**MgSeO4 (Cmcm): search over biaxial strain in the (001) plane for a target mean nearest-neighbour distance**

Task: find the biaxial strain in the (001) plane at which the mean nearest-neighbour distance of MgSeO4 (Cmcm) reached 1.734 Å, within 0.001 Å. Calculations were run with PBE in GPAW. The runs were limited to -1.5, 0, +1.5 and +3 %. No other settings were possible.

First run at 0 %: 1.729 Å. So far the result was too low. It is known that stretching a crystal usually moves its atoms apart. On that basis +1.5 % was chosen next. It gave 1.734 Å. The result lay within the tolerance, so the search stopped there.